This search looks for the biaxial strain in the (001) plane at which the volume per atom of ZrHf2CN2 (I4/mmm) comes to 11.800 Å³, within 0.020 Å³, using PET-MAD-S 1.6 in UPET. The available runs cover -2.4, -1.6, -0.8 and 0 % and no other settings.

Starting at −2.4 %, the calculation gives 11.653 Å³. The value so far is too low. Since stretching a crystal usually gives it more volume, the search moves to −0.8 %, which gives 11.967 Å³.

From a linear estimate on the last two points, the target lies at about −1.65 %. The run at the nearest setting, −1.6 %, gives 11.807 Å³. The target of 11.800 Å³ is met within the tolerance, so no further run is needed.